## Which value of the share of In replaced by Al brings ScIn3O6 (R3) to the wanted mean nearest-neighbour distance

My goal was a mean nearest-neighbour distance of 1.8941 Å for ScIn3O6 (R3), within 0.0100 Å, by adjusting the share of In replaced by Al. I did the calculations in SIESTA at the PBEsol level. Runs are possible only at 0, 33.3, 66.7 and 100 %.

The first calculation was at 33.3 %. It came out at 1.9953 Å.

Since the value was too high and one run says nothing about the direction, I checked 100 % too and found 1.8908 Å.

Close enough to the target, so I stopped here.

From an interpolation between the runs, I'd put the point of exactly 1.8941 Å at roughly 97.9 %.